## Matching a required elastic constant C11 within crystals that contain aluminium

Goal: pick, from 12 crystals that contain aluminium, a crystal with an elastic constant C11 of 424.49 GPa within 8.00 GPa. The elastic constant C11 comes from MACE-MPA-0 runs in MACE, one candidate at a time. Earlier calculations give the formation energy of each candidate, as listed below.

```
candidate    structure  formation energy (eV/atom)
AlGa2SbP4        P-4m2                       -0.25
AlInPt6         P4/mmm                       -0.54
CaAlCdSi2         P3m1                       -0.15
AlInSbP          P-4m2                       -0.22
Ti2NbAl3         P-3m1                       -0.27
TaAl3Rh2          P4mm                       -0.67
Al4Ga3As3P4        R3m                       -0.49
AlGaInP3          P3m1                       -0.40
AlCuTe2            R3m                       -0.31
AlFeCo2         P4/mmm                       -0.31
TaAlSiC            R3m                       -0.17
ScAlN2            R-3m                       -1.55
```

Within crystals that contain aluminium, a higher formation energy mostly means a lower elastic constant C11, as earlier results show. This trend steers the selection.

Starting with AlInSbP, we obtain 96.47 GPa. Below target. Next comes ScAlN2, with a lower formation energy (-1.55 eV/atom), and the result is 427.63 GPa. This crystal fits the target of 424.49 GPa, and the search stops here.